The task is to find, among 14 crystals of space group Pm, one whose effective electron mass equals 0.39 mₑ to within 0.02 mₑ. Candidates are calculated one after another with vdW-DF-C09, using SIESTA 5.4.2.

Previous calculations have established the band gap of all the candidates, which are summarised in the table below.

```
candidate    band gap (eV)
Bi4SeS3Cl4           1.574
SiGe3Sn2N8           1.047
Ge5SnN8              1.204
Sr4Ca4Ge3Sn          0.383
MgZn2CdO4            0.861
Si2Ge3SnN8           1.990
Ge3Sn3N8             0.334
TaSbO5               0.593
ScNbP2I2             0.533
Sn4Se3S              0.517
Bi4Se3SCl4           1.563
BaSrTi2O6            1.891
Zn2CdSnO4            1.271
HfGe5N8              1.363
```

The choice of candidates is guided by a trend seen in earlier results for crystals of space group Pm, in which a larger band gap is mostly accompanied by a larger effective electron mass.

1. For BaSrTi2O6, the first crystal examined, the result is 0.62 mₑ.
2. The result exceeds the target, and the search turns to a smaller band gap. The choice is Bi4Se3SCl4, at 1.563 eV, which yields 0.32 mₑ.
3. The target should lie near a band gap of 1.640 eV, by a straight line through the last two results. Bi4SeS3Cl4 has 1.574 eV, the nearest value left. The calculation gives 0.40 mₑ.

This crystal is therefore the one sought, and the search ends here.